For Pt3W (I4/mmm), we look for the biaxial strain in the (001) plane that gives a mean nearest-neighbour distance of 2.7196 Å, accepting a deviation of 0.0040 Å. The runs are done with the unnamed plane-wave code at the PBE level. No settings other than -2.25, -1.5, -0.75 and 0 % can be used for a run.

We begin with 0 %, which yields 2.7712 Å.

Known from physics: stretching a crystal usually moves its atoms apart. With the current value too high, the search moves to -1.5 % and obtains 2.7296 Å.

Right direction, not far enough. A run at -2.25 % gives 2.7088 Å.

Between -2.25 % and -1.5 % there is no further setting to try. Their results bracket the target of 2.7196 Å, but neither lies within the tolerance, so the search stops here. We report -1.5 % as the closest, with 2.7296 Å, and note that a linear interpolation places the target at about -1.86 %.